**Dependence of the volume per atom of AlBP2 (P-4m2) on pressure**

At which pressure does AlBP2 (P-4m2) attain a volume per atom of 14.489 Å³, to within 0.100 Å³? This was determined from PBE+D3(BJ) calculations performed with VASP 6.6.1. Calculations are available only at the following settings: 0, 5, 10, 15 and 20 GPa.

The first run, at 5 GPa, gives 14.943 Å³.
It is known that pressure lowers the volume per atom. As the value so far was too high, the search moved to 10 GPa, where the result was 14.433 Å³.
This agrees with the target of 14.489 Å³ within the tolerance, and the search ends after two runs.
By interpolation, the setting that would give exactly 14.489 Å³ is estimated at about 9.45 GPa.